### Search over biaxial strain in the (001) plane for a set mean nearest-neighbour distance in Ta3VC4 (P2_1/m)

At what biaxial strain in the (001) plane does the mean nearest-neighbour distance of Ta3VC4 (P2_1/m) reach 2.142 Å, within 0.001 Å? Calculations with PET-OMAD-S in UPET 0.3.1 answer this. The settings that can be computed are -2, -1, 0, +1 and +2 %.

Starting at 0 % gives a value of 2.153 Å. So far the result is too high. Since stretching a crystal usually moves its atoms apart, the search moves to -2 %. The value there is 2.142 Å. This lies close enough to the target of 2.142 Å. The search stops after two runs.